**Which biaxial strain in the (010) plane brings the mean nearest-neighbour distance of Ga2InSbP2 (Imm2) to a set value?**

We look for the biaxial strain in the (010) plane that brings the mean nearest-neighbour distance of Ga2InSbP2 (Imm2) to 2.4547 Å, with a tolerance of 0.0005 Å. Each run uses PBEsol in SIESTA. You can run the calculation only at 0, +0.5, +1 and +1.5 %.

A first calculation at +1 % gives 2.4613 Å. The current value is too high. From physics we know that stretching a crystal usually moves its atoms apart, so +0.5 % is the sensible next choice. It yields 2.4577 Å. A straight line through the two latest points meets the target at roughly +0.08 %. At 0 %, the nearest setting, the result is 2.4544 Å. That meets the target within the tolerance. The search ends here, after three runs.

Here are all the runs so far, listed in the order in which they were done.

| strain (%) | mean nearest-neighbour distance (Å) |
|---|---|
| 1 | 2.4613 |
| 0.5 | 2.4577 |
| 0 | 2.4544 |